Among 8 crystals of space group P3m1 that contain selenium, the goal is a minimum direct gap of 1.973 eV, within 0.080 eV. Candidates are calculated individually with HSE06@PBE using GPAW. All structures used here come from an earlier relaxation with PBE+D3(BJ).

The mean atomic mass is already known for every candidate, as listed below.

```
candidate,mean atomic mass (u)
WTeSe,130
Al3Ga5Se8,66
Zr3SeS5,57
Al4SeS3,35
GaIn3Te2Se2,103
Ga3InSeS3,62
Al4Se3S,47
Al2Ga5InSe8,72
```

Earlier results for crystals of space group P3m1 that contain selenium suggest that a higher mean atomic mass usually goes with a smaller minimum direct gap, and we use that to guide the choice. Starting with WTeSe, the calculated minimum direct gap is 1.088 eV. Too low, so the next choice is GaIn3Te2Se2, whose mean atomic mass is lower at 103 u. The result is 0.796 eV. With GaIn3Te2Se2 the value went the wrong way, contrary to the expected trend. The mean atomic mass clearly does not determine everything. Since the result is too low, I moved to a crystal with a lower mean atomic mass, namely Zr3SeS5 (57 u), which gives 2.083 eV. Fitting a straight line to the last two results suggests a mean atomic mass of about 61 u. Among the remaining candidates, Ga3InSeS3 (62 u) is nearest, and it gives 1.903 eV. That does it: Ga3InSeS3 gives 1.903 eV, close enough to 1.973 eV. The search took four runs.